# Exercise: tuning the lattice parameter a of CoSbS (P2_13) through the share of Sb replaced by As

Problem: at which share of Sb replaced by As does the lattice parameter a of CoSbS (P2_13) reach 5.742 Å, within 0.010 Å? We answer this with calculations using PET-OMat-S+D3(BJ) in UPET. Runs are possible only at the settings 0, 25, 50, 75 and 100 %.

We begin at 100 %. The result is 5.514 Å. A first result below the target at the outermost setting leaves only one direction open. The search therefore turns to 75 % and finds 5.584 Å. From the last two points, a straight line predicts the target at roughly 19 %. We choose 25 %, which is closest. The result is 5.710 Å. We keep going in the same direction, to 0 %. The value there is 5.766 Å. Look at the neighbouring settings 0 % and 25 %. Their results bracket 5.742 Å. Both miss the tolerance. The best available choice is 0 %, at 5.766 Å. Interpolating linearly gives an estimate of about 11 %.